## Locating a prescribed band gap among crystals that contain selenium

Task: among 13 crystals that contain selenium, find one with a band gap of 0.97 eV (tolerance 0.06 eV). Method: SCAN, in GPAW 26.7.0, one candidate per run. Before these calculations, the structures had been relaxed with PBE.

Each candidate, with its mean atomic mass, which is already known:

| candidate | mean atomic mass (u) |
|---|---|
| Hg2TeSe (P3m1) | 151.94 |
| BeCd3Se2S2 (P3m1) | 71.04 |
| Pb2SeS (P4/mmm) | 131.36 |
| CdPbTeSe (P3m1) | 131.55 |
| Mg2PbSe3 (P-3m1) | 82.12 |
| Sc2AlGaSe6 (R3) | 66.04 |
| Zn4TeSeS2 (Pm) | 66.53 |
| HfSe2 (P4_2/nmc) | 112.14 |
| Cd2TeSe (R3m) | 107.85 |
| ZnCd3Se4 (P-43m) | 89.81 |
| CdHg3Se2S2 (P3m1) | 117.03 |
| GaCuSe2 (I-42d) | 72.80 |
| ZnCdSeS (P3m1) | 72.21 |

Trend for crystals that contain selenium from earlier results: higher mean atomic mass, mostly smaller band gap. The candidates are chosen accordingly.

First, GaCuSe2. Result: 0.26 eV. Too low. Next candidate, lower in mean atomic mass: Sc2AlGaSe6 (66.04 u), with 1.23 eV. The last two results, joined by a straight line, place the target near a mean atomic mass of 67.85 u. Zn4TeSeS2, with 66.53 u, comes nearest and gives 1.25 eV. Against the rule of thumb, Zn4TeSeS2 moved the result away from the target. Mean atomic mass alone does not decide, and the search goes on. Since the last result is too high, the next candidate has a higher mean atomic mass: ZnCdSeS, at 72.21 u, giving 0.97 eV. The result matches the target 0.97 eV, so this is the crystal looked for. The search stops after four runs.